The question considered here is the biaxial strain in the (001) plane at which SiGeO4 (I-4) attains a density of 2.95 g/cm³, with a tolerance of 0.01 g/cm³. Calculations with r2SCAN, carried out in VASP 6.6.1, are used to answer it. Calculations are available only at 0, +0.75, +1.5 and +2.25 %.

Starting at 0 %, the calculation gives 2.98 g/cm³. Because stretching a crystal usually lowers its density, a value that is too high points to +1.5 % as the next setting. This run gives 2.92 g/cm³.

On a linear estimate from the last two points, the target would be met at about +0.75 %. A run at +0.75 %, the nearest setting available, gives 2.95 g/cm³. This lies within the tolerance, and no further runs are required.